# Mn2NiPdSb2 (R3m): finding the right biaxial strain in the (0001) plane for a target density

This search looks for the biaxial strain in the (0001) plane that brings the density of Mn2NiPdSb2 (R3m) to 8.172 g/cm³ (tolerance 0.010 g/cm³). Calculations use PBEsol in VASP. The available settings are limited to -1, 0, +1 and +2 %, and the answer must be sought among these.

Starting point 0 %, result 8.085 g/cm³.
-1 % is the next setting to try, since the current value is too low and stretching a crystal usually lowers its density. It comes out at 8.167 g/cm³.
That is within the tolerance, so the search stops here after two runs.